For Li2Se (antifluorite), the aim was to find the share of Li replaced by Na at which the volume per atom came to 26.026 Å³, to within 0.400 Å³. This was done by calculations with PBE+D3, using CP2K 2026.2. Only the settings 0, 37.5, 50, 87.5 and 100 % were open to calculation.

A first run was made at 50 %. It gave 21.872 Å³. The value was too low. Since one run alone did not indicate the direction, a second one followed at 0 %, giving 17.155 Å³. Going the other way, to 87.5 %, gave 25.056 Å³, since the last step had led away from the target. A linear estimate from the last two runs placed the target near 98 %. The run was made at the nearest available setting, 100 %, and gave 26.175 Å³. Since the value was within the tolerance, the search concluded, having required four runs in all.